The task is to find, among 10 crystals that contain aluminium, a crystal whose effective hole mass is 0.51 mₑ within 0.03 mₑ. I run GLLB-SC in GPAW for one candidate after another. For the structures themselves I relied on a prior relaxation with r2SCAN. For each candidate, the minimum direct gap is known from earlier work, and I collect the values in the following table.

<table>
<tr><th>candidate</th><th>structure</th><th>minimum direct gap (eV)</th></tr>
<tr><td>Al2BN3</td><td>P6_3mc</td><td>6.70</td></tr>
<tr><td>AlN</td><td>wurtzite</td><td>6.54</td></tr>
<tr><td>ZrAl2Ru</td><td>F-43m</td><td>0.72</td></tr>
<tr><td>HfAl2Ru</td><td>F-43m</td><td>0.56</td></tr>
<tr><td>TiAl2Ru</td><td>F-43m</td><td>0.96</td></tr>
<tr><td>AlGa3As3P</td><td>Cm</td><td>1.72</td></tr>
<tr><td>AlBN2</td><td>P3m1</td><td>6.39</td></tr>
<tr><td>AlAs</td><td>zinc blende</td><td>3.32</td></tr>
<tr><td>Ga3AlAs4</td><td>P3m1</td><td>1.20</td></tr>
<tr><td>Y2Al3BN6</td><td>Cm</td><td>4.22</td></tr>
</table>

I choose the candidates using a trend from earlier results: among crystals that contain aluminium, the effective hole mass is mostly larger where the minimum direct gap is larger.

The first candidate is Y2Al3BN6, and its effective hole mass comes out as 1.17 mₑ. Since the value is too high, I move to HfAl2Ru, whose minimum direct gap is smaller at 0.56 eV. The result is 0.50 mₑ. So this crystal is the one I wanted, and I stop here.